Target strain normal to the plane of GeO2 (P3_221): scan over biaxial strain in the (10-10) plane

Calculations with PET-OMat-S in UPET were run for GeO2 (P3_221) to find the biaxial strain in the (10-10) plane giving a strain normal to the plane of -1.090 %, within 0.100 %. Runs could be carried out only at -2, -1, +1 and +2 %.

The first run, at +1 %, gave -0.692 %.

The result was too high, and it is known that a crystal that is stretched in a plane usually gets thinner across it. The search therefore moved to +2 %, which gave -1.321 %. We found no available setting that gave -1.090 % within the tolerance. The target fell between the results of the adjacent settings +1 % and +2 %, with +2 % the closer at -1.321 %. A linear estimate put the crossing near +1.6 %.